Among 10 crystals that contain zinc, which one has a band gap of 2.067 eV, within 0.080 eV? To answer this, we calculate the band gap with PBE in VASP, one candidate after another.

We already know the mean atomic mass of all candidates. It is listed below.

```
candidate    structure  mean atomic mass (u)
NaYZnN2           I4mm                    41
BaZn3Pb2O6          C2                    70
MgZn5Pb2Te8       P3m1                   112
ZnHg2Te2Se       I-4m2                   133
Ti2ZnNi         P4/mmm                    55
Ca2ZnCdSe4      P4/mmm                    72
ZnSn5Se6            R3                    94
SrHfZn2         P4/mmm                    99
Zn3Au             R-3m                    98
Zn2Be2SeS3        P3m1                    40
```

We draw on earlier results for crystals that contain zinc. In these, a higher mean atomic mass usually comes with a smaller band gap. The search is guided accordingly. First, SrHfZn2 is calculated. Its band gap is 0.000 eV. This is too low. The next candidate should have a lower mean atomic mass. We take Zn2Be2SeS3, with a mean atomic mass of 40 u. It gives 2.058 eV. This crystal meets the requirement, and the search ends.